We set out to find which biaxial strain in the (0001) plane gives VMnB2O6 (R-3) a mean nearest-neighbour distance of 1.514 Å, within 0.001 Å, by calculating with PBE in the unnamed plane-wave code. The choice is limited, as the calculations can be carried out only at -1.2, 0, +1.2 and +2.4 %.

Starting at 0 %, we obtain 1.520 Å. So far the value is too high. Since stretching a crystal usually moves its atoms apart, the next setting to try is -1.2 %, which gives 1.514 Å. Close enough to the target of 1.514 Å, that result ends the search.